A maximum zone-centre phonon frequency without LO shift of 241.84 cm⁻¹, to within 20.00 cm⁻¹, is sought among 10 crystals of three elements. One candidate at a time is calculated with PBEsol in the unnamed plane-wave code.

The table below lists the candidates together with their bulk modulus, as obtained in earlier calculations.

```json
[
  {"candidate": "BaW2Se6", "structure": "C2/m", "bulk modulus (GPa)": 39.77},
  {"candidate": "MgFeF4", "structure": "Cmmm", "bulk modulus (GPa)": 103.13},
  {"candidate": "Ta2VN3", "structure": "P-6m2", "bulk modulus (GPa)": 353.43},
  {"candidate": "NaLi4F5", "structure": "I4/mmm", "bulk modulus (GPa)": 62.40},
  {"candidate": "Si5PbN8", "structure": "R-3m", "bulk modulus (GPa)": 251.53},
  {"candidate": "La3MgO", "structure": "Pm-3m", "bulk modulus (GPa)": 61.21},
  {"candidate": "PtSnSe4", "structure": "Imma", "bulk modulus (GPa)": 36.32},
  {"candidate": "GaAu5P", "structure": "P4/mmm", "bulk modulus (GPa)": 134.64},
  {"candidate": "Y3Mg2Sn", "structure": "P-3m1", "bulk modulus (GPa)": 53.77},
  {"candidate": "MgWN2", "structure": "P6_3/mmc", "bulk modulus (GPa)": 273.11}
]
```

For crystals of three elements, a higher maximum zone-centre phonon frequency without LO shift has mostly been found together with a higher bulk modulus in earlier results, and candidates are chosen on this basis.

The first candidate is La3MgO, and its maximum zone-centre phonon frequency without LO shift comes out as 341.34 cm⁻¹. Too high a value calls for a lower bulk modulus, and PtSnSe4, with 36.32 GPa, is calculated next, yielding 229.78 cm⁻¹. The target, 241.84 cm⁻¹, is met by this crystal, which is therefore the one sought.